Using PBEsol in VASP, we searched among 10 crystals of two elements for one whose basal-plane product of resistivity and mean free path is 10.442 ×10⁻¹⁶ Ω m², allowing a deviation of 0.300 ×10⁻¹⁶ Ω m², and calculated the candidates one by one. As a starting point, the volume per atom of each candidate, obtained in earlier calculations, is given in the table below.

| candidate | volume per atom (Å³) |
|---|---|
| TiW4 (R-3m) | 15.580 |
| NaLi5 (P-62m) | 22.786 |
| Hf2Au (I4/mmm) | 19.731 |
| Ti2Mo (P-3m1) | 15.707 |
| FeNi2 (I4/mmm) | 10.634 |
| Pd5Mo (P-62m) | 14.521 |
| InAg5 (P-62m) | 17.311 |
| NiPd (R-3m) | 12.706 |
| YGa2 (P6/mmm) | 20.200 |
| NiMo (P4/mmm) | 12.736 |

Within crystals of two elements, earlier results show the volume per atom and the basal-plane product of resistivity and mean free path rising together for the most part, with a larger volume per atom mostly meaning a larger basal-plane product of resistivity and mean free path, and this informed the order of the search. We began with Hf2Au and obtained a basal-plane product of resistivity and mean free path of 18.842 ×10⁻¹⁶ Ω m². With the value above the target, we moved to NiPd, whose volume per atom of 12.706 Å³ is smaller, and found 4.883 ×10⁻¹⁶ Ω m². Following a straight line through the previous two results, we looked for a volume per atom near 15.504 Å³. The best match left was TiW4, with 15.580 Å³, and it gave 10.319 ×10⁻¹⁶ Ω m². The search therefore stopped with this crystal as the one being looked for.